The aim here is to find the biaxial strain in the (001) plane for which Ni2PdPtSi4 (Pm) has a strain normal to the plane of -0.85 %, within 0.20 %, using LDA calculations in SIESTA 5.4.2. Runs are limited to -1.6, -0.8, +0.8 and +1.6 %, and no intermediate settings are available.

A first calculation is made at -0.8 % and gives 0.80 %. Physically, a crystal that is stretched in a plane usually gets thinner across it. As the value so far is too high, the next run was made with +0.8 %, which yields -0.78 %. With this, the target of -0.85 % is met within the tolerance, and the search stops here.